We look for the biaxial strain in the (0001) plane at which InAgO2 (R-3m) has a density of 6.82 g/cm³, within 0.02 g/cm³, and run PET-MAD-S 1.6 calculations in UPET to find it. A run is possible at 0, +1.2, +2.4 and +3.6 %, and at no setting in between or beyond.

At 0 %, the first calculation yields 7.17 g/cm³. Because the value is too high and stretching a crystal usually lowers its density, the search chooses +1.2 % next. That run returns 7.05 g/cm³. The last two runs, joined by a straight line, point to about +3.5 %. The closest available setting, +3.6 %, gives 6.82 g/cm³. The target, 6.82 g/cm³, is reached within the tolerance, and the search stops.